Locating a crystal with a set volume per atom among crystals of space group R-3

The volume per atom of 14 crystals of space group R-3 is calculated one candidate at a time, with PBE in the unnamed code, until one reaches 35.78 Å³ within 1.00 Å³. The mean atomic mass of each candidate is already known:

| candidate | mean atomic mass (u) |
|---|---|
| Al2O3 | 20 |
| Sb | 122 |
| AlCu6 | 58 |
| Ga6GeTe | 77 |
| SnH | 60 |
| PdPt2Se6 | 108 |
| C | 12 |
| Cs2NbSi6 | 59 |
| LiMg6Mo | 31 |
| Pd2PtS6 | 67 |
| SiGe6 | 66 |
| AlP3 | 30 |
| Be | 9 |
| MgBe2I6 | 89 |

The choice is guided by earlier results for crystals of space group R-3: a higher mean atomic mass usually comes with a larger volume per atom. The search starts with Be, which gives 8.75 Å³. The value lies below the target, so PdPt2Se6 is chosen for its higher mean atomic mass, 108 u. It yields 25.36 Å³. The value falls short of the target, so the next candidate has a higher mean atomic mass. Sb, at 122 u, gives 35.31 Å³. This is within the tolerance, and the search stops at this crystal after three runs.